**Search among crystals of four elements for a given Debye temperature**

Out of 9 crystals of four elements, I want one whose Debye temperature comes to 415.6 K within 10.0 K. The calculations use r2SCAN in the unnamed plane-wave code, and I do them for one candidate at a time. From earlier calculations I already have the mean nearest-neighbour distance of every candidate. They are listed here.

```
candidate           mean nearest-neighbour distance (Å)
ZrHf2NbN4 (I-4m2)                                  2.23
Sr2FeBiO6 (Fm-3m)                                  2.17
GaIn3Sb2P2 (Cmm2)                                  2.56
TiMoSi2Ge2 (F222)                                  2.54
Zn3SiGe2P6 (C2)                                    2.31
PdPt3Te5Se3 (R3)                                   2.65
Ti4Fe8Sn3C (Pm-3m)                                 2.47
LuNbSi2O8 (I-4m2)                                  1.71
ZrHf2AlN (Cmc2_1)                                  2.37
```

Earlier results for crystals of four elements show that those with a larger mean nearest-neighbour distance mostly have a lower Debye temperature. This relation guides the choice among the candidates.

The first calculation, for PdPt3Te5Se3, gives a Debye temperature of 201.2 K. The value lies below the target, which points to a smaller mean nearest-neighbour distance. The next candidate is ZrHf2NbN4, with 2.23 Å, and it yields 560.6 K. From the last two runs, a straight line reaches the target at a mean nearest-neighbour distance of about 2.40 Å. I took ZrHf2AlN (2.37 Å), the nearest one left, and got 422.0 K. That is within tolerance of the target, so this is the crystal the search was for.